At which biaxial strain in the (010) plane does the minimum direct gap of PdSe2O5 (C2/c) equal 0.69 eV, within 0.01 eV? rev-vdW-DF2 calculations in Quantum ESPRESSO are used to answer this. Runs are available at -3, -2, -1 and 0 % and at no intermediate or further settings.

A first run at 0 % results in 0.85 eV. The first run used a setting at one end of the available range, and the result was too high. Only settings on one side are therefore left, and −1 % was run next. It gave 0.80 eV. A linear estimate from the last two results gives about −3.2 %. The closest setting that can be used is −3 %, and it gives 0.69 eV. This is within the tolerance, so the search ends after three runs.